## Finding the biaxial strain in the (0001) plane that gives CdGe2I6 (P-3m1) a set band gap

We calculate the band gap of CdGe2I6 (P-3m1) with rev-vdW-DF2 in CP2K 2026.2 at several values of the biaxial strain in the (0001) plane until it equals 1.960 eV within 0.006 eV. Runs are possible only at 0, +1, +2 and +3 %.

First, at 0 %, the result is 2.034 eV. Since the first run, at an end setting, already gave a value that is too high, only one side is left. Next: +1 %, giving 2.008 eV. A linear estimate puts the target at about +2.8 %, so +3 % is next and gives 1.916 eV. The last two runs, joined by a straight line, point to about +2.0 %. At +2 %, the closest available, the result is 1.963 eV. +2 % meets the target with 1.963 eV. Total: four runs.